**Looking for the right minimum optical phonon frequency among crystals that contain indium**

There are 11 crystals that contain indium to choose from, and the target is a minimum optical phonon frequency of 18.8 cm⁻¹, within 2.0 cm⁻¹. Each candidate gets its own PET-OMat-S calculation in UPET 0.3.1.

Previous calculations supply the bulk modulus for all of the candidates, collected here.

| candidate | structure | bulk modulus (GPa) |
|---|---|---|
| Hf4In2BO | P-3m1 | 106.5 |
| AlIn7Sb5As3 | P3m1 | 41.6 |
| Y3Sc4InN8 | Pmmm | 165.3 |
| InPt5Pb | P4/mmm | 148.8 |
| Sc7InN8 | R-3m | 192.4 |
| Al2GaIn2P5 | Cm | 70.8 |
| Y4Sc2InBN8 | Pm | 114.7 |
| Lu3InN4 | P4/mmm | 162.8 |
| In4SbAs2P | P-42m | 46.1 |
| GaIn2BSb4 | R3m | 45.0 |
| In2Co2Au | P3m1 | 99.1 |

For crystals that contain indium, earlier calculations suggest that the minimum optical phonon frequency is mostly higher when the bulk modulus is higher. The choice of candidates follows that trend.

1. The first candidate is Sc7InN8, and its minimum optical phonon frequency comes out as 72.6 cm⁻¹.
2. Above the target, then. Next in line is GaIn2BSb4, chosen for its lower bulk modulus of 45.0 GPa, and it gives 31.4 cm⁻¹.
3. Too high, then. Next is AlIn7Sb5As3, whose bulk modulus of 41.6 GPa is lower, and it yields 18.2 cm⁻¹.

Finally, AlIn7Sb5As3 hits the mark with 18.2 cm⁻¹, and no further runs are needed.